The Fermi velocity of crystals that contain bismuth: a screening

Which of 11 crystals that contain bismuth has a Fermi velocity of 5.54 ×10⁵ m/s, within 0.30 ×10⁵ m/s? We calculate the Fermi velocity with r2SCAN in VASP, one candidate at a time. A relaxation with PBEsol precedes these calculations and supplies the structures.

The table below lists the mean atomic mass of each candidate, which is already known:

```
candidate         mean atomic mass (u)
InTlBi2 (P4/mmm)                184.29
CrFeBi2 (P-3m1)                 131.45
CuBiO2 (P4mm)                    76.13
AuBiTe2 (R3m)                   165.29
InBi (Immm)                     161.90
AuSn2Bi (P-3m1)                 160.84
TlBi (CsCl type)                206.68
InAu2Bi (P-6m2)                 179.44
CuBiTe2 (R3m)                   131.93
In2Bi (P-6m2)                   146.21
TiCdBi2 (R-3m)                  144.56
```

Earlier results for crystals that contain bismuth guide the search. In these crystals, the Fermi velocity is mostly higher when the mean atomic mass is higher.

For InBi, the first candidate, the calculated Fermi velocity is 12.47 ×10⁵ m/s. Too high, so we pick a crystal with a lower mean atomic mass, namely CuBiO2 at 76.13 u. It yields 5.29 ×10⁵ m/s. That matches the target of 5.54 ×10⁵ m/s, and the search stops after two runs.